The aim is to find, among 8 crystals of space group P-1, one with a shear modulus of 44.1 GPa, give or take 3.0 GPa. Candidates are calculated one by one with PET-OMAD-S in UPET.

Each candidate's volume per atom is available from earlier work, summarised here:

```
candidate	volume per atom (Å³)
RuSb4	25.116
V4AgBiO12	14.874
YSc4Al4InN10	10.520
CuIr	13.520
Ta2NbWO8	11.500
V2AlGaO8	9.491
Pd2PtSnTe4	23.938
ReSb4	25.992
```

In earlier results for crystals of space group P-1, a lower shear modulus mostly came with a larger volume per atom, so the volume per atom serves as a guide.

The first candidate is YSc4Al4InN10, with a shear modulus of 135.4 GPa. The result is above the target. Moving to a larger volume per atom, we try ReSb4 (25.992 Å³), which gives 36.1 GPa. By a straight line through the two latest points, the target corresponds to a volume per atom of about 24.746 Å³. We pick RuSb4, at 25.116 Å³, and get 44.0 GPa. That matches 44.1 GPa closely enough, so this crystal is the one.